MoP (WC type): finding the right strain along [11-20] under uniaxial stress for a target Fermi velocity

So for MoP (WC type), we're looking for the strain along [11-20] under uniaxial stress where the Fermi velocity comes out at 6.591 ×10⁵ m/s, within 0.010 ×10⁵ m/s. The runs are LDA, done in VASP 6.6.1. The choices are -3, -2, -1 and 0 %. Those are the only settings we can run.

At 0 %, the result is 6.389 ×10⁵ m/s. That's our starting point. Too low at the extreme setting. So we can drop that end and look only the other way. −2 % is next. The result is 6.540 ×10⁵ m/s.

Draw a straight line through the last two runs. It hits the target at about −2.7 %. The nearest setting we can use is −3 %. There we get 6.592 ×10⁵ m/s. Close enough to 6.591 ×10⁵ m/s. We can stop.

Here are all the runs, in the order we made them.

| strain (%) | mean Fermi velocity (×10⁵ m/s) |
|---|---|
| 0 | 6.389 |
| −2 | 6.540 |
| −3 | 6.592 |